Question: which of the 10 crystals of space group P-3m1 has a c-axis product of resistivity and mean free path of 17.15 ×10⁻¹⁶ Ω m², within 1.00 ×10⁻¹⁶ Ω m²? I calculate the c-axis product of resistivity and mean free path with PBEsol in the unnamed code, one candidate at a time.

Table of volume per atom for the candidates, taken from earlier calculations:

```
candidate  volume per atom (Å³)
InAuPd2                   16.70
AgSn3                     23.91
Al2Ni                     13.50
Al3Ag                     16.27
Y3Mg2Zn                   24.79
Al3Ni2Ru                  12.26
La3Sb2S                   30.38
HfNbC2                    12.24
In3Pd2                    19.61
LiTiTe2                   22.29
```

My choice follows earlier results for crystals of space group P-3m1, in which a larger volume per atom mostly came with a larger c-axis product of resistivity and mean free path.

1. The first crystal I calculate is AgSn3, with a c-axis product of resistivity and mean free path of 12.70 ×10⁻¹⁶ Ω m².
2. The result is too low. Next is Y3Mg2Zn, with a volume per atom of 24.79 Å³, which is larger. It gives 17.61 ×10⁻¹⁶ Ω m².

This crystal meets the target of 17.15 ×10⁻¹⁶ Ω m², and the search is over.